Biaxial strain in the (0001) plane and the minimum direct gap of SiPbC2 (P3m1)

Calculations with PBE, performed in VASP 6.6.1, are used to determine the biaxial strain in the (0001) plane at which SiPbC2 (P3m1) attains a minimum direct gap of 0.604 eV, within 0.010 eV. The admissible settings for a run are limited to -3, -2, -1 and 0 %.

A first calculation at -2 % gives a value of 0.436 eV. Since the value is too low and its dependence on the setting is not yet known, a further run is made at -1 %. It gives 0.536 eV. The straight line through the two most recent points crosses the target at about -0.3 %. A run at 0 %, the nearest available setting, gives 0.609 eV. This satisfies the tolerance. In total the search comprised three runs.